Among 10 crystals that contain gallium, we seek one whose elastic constant C11 is 141 GPa, to within 10 GPa. Runs in Quantum ESPRESSO with PBEsol give the elastic constant C11 candidate by candidate. The table lists the formation energy of every candidate, taken from earlier calculations.

```
candidate,formation energy (eV/atom)
LiGaO2 (R-3m),-2.0568
Li2GaPd (F-43m),-0.5407
Ga4SbAs2P (R3m),-0.2453
Ga4SbP3 (P-43m),-0.2781
ScAlGa2O6 (R-3),-2.5683
GaSb (wurtzite),-0.1116
ScAl2GaN4 (R-3m),-1.2035
MgGa2O4 (spinel),-2.2208
Al2GaSbP2 (I-4m2),-0.3058
AlGaIn2O6 (P-6m2),-2.0853
```

Among crystals that contain gallium, earlier results show that a higher formation energy mostly goes with a lower elastic constant C11. This guides the choice.

The search begins with MgGa2O4, whose elastic constant C11 is 236 GPa.

Since the value is too high, we choose ScAl2GaN4, whose formation energy is higher at -1.2035 eV/atom. Its result is 500 GPa.

Contrary to the guide, the result for ScAl2GaN4 drifts from the target. The formation energy is only part of the picture. Since the value is too high, we choose GaSb, whose formation energy is higher at -0.1116 eV/atom. Its result is 96 GPa.

The linear estimate from the last two results is a formation energy of about -0.2332 eV/atom. The nearest remaining candidate is Ga4SbAs2P, at -0.2453 eV/atom, which gives 119 GPa.

The value is too low. Next comes Al2GaSbP2, with a lower formation energy of -0.3058 eV/atom, and it gives 135 GPa.

The value falls within the tolerance, which makes this the crystal the search looks for.